Search among crystals of three elements for a target band gap

To find which of 11 crystals of three elements reaches a band gap of 5.5 eV within 0.2 eV, we ran HSE06+SOC calculations in the unnamed code, one candidate at a time. The mean atomic mass was already known for every candidate and is listed below.

```
candidate                   mean atomic mass (u)
CdIn2Se4 (I-4)                             93.99
Na3SbSe4 (I-43m)                           63.33
CsSnI3 (P4/mbm)                           126.46
CsPbF3 (cubic perovskite)                  79.42
CsPbI3 (cubic perovskite)                 144.16
LiInTe2 (chalcopyrite)                     94.24
BaZrO3 (cubic perovskite)                  55.31
RbZnF3 (cubic perovskite)                  41.57
LaAlO3 (cubic perovskite)                  42.78
CsPbCl3 (cubic perovskite)                 89.29
CsCdCl3 (cubic perovskite)                 70.33
```

Among crystals of three elements, a higher mean atomic mass had mostly gone with a smaller band gap in earlier results, and we chose candidates accordingly.

We started with CsPbCl3, which gave 1.3 eV. The result fell short of the target, so we went to RbZnF3, whose mean atomic mass of 41.57 u is lower. It gave 6.3 eV. Following a straight line through the last two points, we aimed for a mean atomic mass of about 49.21 u. The nearest remaining crystal, BaZrO3 at 55.31 u, gave 4.7 eV. Joining the last two results by a straight line gave a mean atomic mass of about 48.44 u. We took LaAlO3, the nearest remaining candidate at 42.78 u, and got 4.8 eV. The search was closed after four runs without finding a suitable crystal. To reach 5.5 eV, the mean atomic mass would have had to lie between 41.57 u and 42.78 u, going by the rule and the results obtained. The untried candidates all fell outside this range. The closest value recorded was 4.8 eV, for LaAlO3.